Calculations with RPBE in VASP 6.6.1 are used to find the strain along [100] under uniaxial stress that brings the density of ScAlN2 (P4/mmm) to 3.96 g/cm³, within 0.01 g/cm³. Calculations are available only at the following settings: -2, -1, 0, +1 and +2 %.

The first run, at 0 %, gives 3.99 g/cm³. Because stretching a crystal usually lowers its density and the value so far is too high, +2 % is the setting to try next. It gives 3.94 g/cm³. The last two runs, joined by a straight line, meet the target at about +1.2 %. The run at +1 %, the nearest available, gives 3.96 g/cm³. The result meets the target of 3.96 g/cm³ within the tolerance, so no further run is needed. The search took three runs.